Using PBEsol in VASP 6.6.1, we looked for the pressure at which the lattice parameter b of AlBSbN (Pmm2) equals 3.67 Å to within 0.01 Å. The settings open to us are 0, 3, 6, 9 and 12 GPa, and no runs are possible in between.

A first run at 0 GPa comes out at 3.78 Å. Our current value is too high. Physics points the way here: pressure usually shortens the lattice parameters. Following that, we moved to 3 GPa and obtained 3.75 Å. Drawing a straight line through the last two results puts the target near 11.0 GPa, so we run at 12 GPa, the closest setting available, and get 3.68 Å. This lies within the tolerance of the target, so the search ends here, after three runs.